### Finding the strain along [010] under uniaxial stress at which ScNbFe2Mo2 (Imm2) reaches a wanted uniaxial stress

For ScNbFe2Mo2 (Imm2), we ask which strain along [010] under uniaxial stress gives a uniaxial stress of 2.45 GPa, with a tolerance of 0.20 GPa, and answer it with PBEsol runs in VASP. Runs can be performed at -1, -0.5, +0.5 and +1 %, but not at any intermediate setting.

A first run at +0.5 % gives 1.20 GPa.

Given that more stretching needs more tensile stress, we step from a result that is too low to +1 %. There we find 2.41 GPa. This lies within the tolerance, which completes the search.